Out of 11 crystals that contain aluminium, which one has a band gap of 0.843 eV (within 0.100 eV)? To find out, we calculated the band gap for the candidates one after the other, using WC in Quantum ESPRESSO. For the crystal structures we relied on a previous relaxation done with PBE.

To guide the search, the table shows the known mean atomic mass of each candidate.

```
candidate	mean atomic mass (u)
LaYAl2O6 (R32)	38
TaAlO4 (Pbcn)	45
La2AlBiO6 (P4/mmm)	61
NbAlNiCu (P4mm)	61
LaAlO3 (P3m1)	43
Al3AsP2 (Imm2)	36
Al4Ga3As7 (R3m)	60
ScAlGa2O6 (Cm)	31
Al4SbAs2P (Pm)	51
TiAlNiCu (P4mm)	49
Al2SbAs (Pmc2_1)	63
```

For crystals that contain aluminium, a higher mean atomic mass usually goes along with a smaller band gap, based on earlier results. This helped us choose the next candidate. For TaAlO4, our first candidate, we get a band gap of 3.273 eV. This is higher than we want, so we went to Al2SbAs, whose mean atomic mass of 63 u is higher. We get 0.775 eV. This crystal fits the target of 0.843 eV, and the search ends after two runs.